Among 9 crystals of space group P3_221, the workflow seeks one with a band gap within 0.2 eV of 1.6 eV, calculating the band gap with HSE06 in VASP 6.6.1 for one candidate at a time. The structures were relaxed beforehand with PBE.

Candidates and their known mean atomic mass:

```
candidate,mean atomic mass (u)
CdSe,95.7
TiO2,26.6
Se,79.0
AlSbO4,35.5
SnO2,50.2
AlAsO4,27.7
AlBiO4,50.0
Te,127.6
AlPO4,20.3
```

Earlier results for crystals of space group P3_221 indicate that those with a higher mean atomic mass mostly have a smaller band gap, and the search uses this.

The search starts with AlSbO4, whose band gap comes out as 4.4 eV.

The result lies above the target, so the search moves to a higher mean atomic mass. Se, at 79.0 u, gives 1.7 eV.

Se meets the target with 1.7 eV.